Selecting a crystal with a set density of states near the Fermi level from crystals of space group P4/mmm

The search covers 11 crystals of space group P4/mmm and looks for a density of states near the Fermi level of 0.33 states/eV per atom within 0.04 states/eV per atom. Each candidate is calculated in turn with PBEsol+SOC in FLEUR MaX-R8.1. The structures were relaxed beforehand with r2SCAN. The mean atomic mass of each candidate is already known:

\begin{tabular}{lr}
\hline
candidate & mean atomic mass (u) \\
\hline
Al3Cu & 36 \\
TiAg3 & 93 \\
Pt3Ru & 172 \\
Zr2TiZn & 74 \\
Al3Mo & 44 \\
Al3Pt & 69 \\
PtRhW6 & 175 \\
Zr2TiIn & 86 \\
TiTaAl6 & 49 \\
TaAl6Cu & 51 \\
MgZr2Ti & 64 \\
\hline
\end{tabular}

For crystals of space group P4/mmm, the density of states near the Fermi level is mostly higher where the mean atomic mass is higher, according to earlier results. The next candidate is chosen on this basis.

1. Starting with Zr2TiIn, the result is 0.97 states/eV per atom.
2. Too high. A candidate with a lower mean atomic mass is next, Al3Cu (36 u), which gives 0.29 states/eV per atom.

With this crystal the target 0.33 states/eV per atom is met, and the search ends after two runs.